# Finding the pressure at which H9C14I (Pnma) reaches a given band gap

The band gap of H9C14I (Pnma) depends on the pressure. We seek the setting that gives 2.30 eV, within 0.02 eV, using calculations with rVV10 in the unnamed plane-wave code. The admissible settings for a run are 0, 1.5, 3 and 6 GPa. No other values can be treated.

A first calculation at 0 GPa gives a value of 2.43 eV. The first run was made at the extreme setting, and the value obtained is too high. Only settings on one side remain, so 1.5 GPa is taken next. It gives 2.31 eV. This lies within the tolerance of the target, and the search ends here after two runs.